Selection among crystals of three elements by volume per atom

Among 11 crystals of three elements, a crystal is sought whose volume per atom is 12.3 Å³ ± 0.7 Å³. Candidates are calculated one by one with PBEsol in GPAW 26.7.0.

Values of mean atomic mass, already known for all candidates, are as follows.

| candidate | mean atomic mass (u) |
|---|---|
| ZrSiO4 (Cmmm) | 30.55 |
| CdPbP2 (R3m) | 95.39 |
| ScPd2Sn (Heusler) | 94.13 |
| Cd8Se3S5 (P3m1) | 81.03 |
| Y4GaSb (R-3m) | 91.18 |
| WGeO5 (Amm2) | 48.07 |
| Ti5SiC6 (P31m) | 28.29 |
| Co2GeP (P-6m2) | 55.37 |
| MnIn2O4 (spinel) | 49.80 |
| Ta5AlC6 (P-3m1) | 83.65 |
| TlPbBr3 (cubic perovskite) | 130.26 |

Rule from earlier results, limited to crystals of three elements: a higher mean atomic mass mostly goes with a larger volume per atom. This rule guides the choice.

Run 1: CdPbP2, 26.5 Å³.

Since the value lies above the target, MnIn2O4 is chosen for its lower mean atomic mass of 49.80 u. It yields 13.1 Å³.

From a straight line through the two latest results, the mean atomic mass sought is about 47.08 u, so WGeO5, whose mean atomic mass of 48.07 u is nearest among those remaining, is calculated next. It gives 12.4 Å³.

This crystal is the one sought, and the search ends after three runs.